Finding the biaxial strain in the (001) plane that gives WMo3O12 (Pm) a chosen band gap

The aim is to find the biaxial strain in the (001) plane at which WMo3O12 (Pm) has a band gap of 1.66 eV, to within 0.01 eV. Each trial setting is calculated with rVV10 using the unnamed plane-wave code. Runs are available at 0, +0.5, +1 and +1.5 % and at no other settings.

The first run, at 0 %, gives 1.44 eV. With the starting setting at the edge of what is available and its result below the target, the search can only proceed in one direction. It moves to +1 %, where the calculation returns 1.59 eV.

From the last two results, a linear estimate places the target at roughly +1.47 %. The run at +1.5 %, the nearest available setting, yields 1.67 eV. With this result inside the tolerance, we stop after three runs.

The following table gathers the runs described above, kept in the order in which they were done.

| strain (%) | band gap (eV) |
|---|---|
| 0 | 1.44 |
| 1 | 1.59 |
| 1.5 | 1.67 |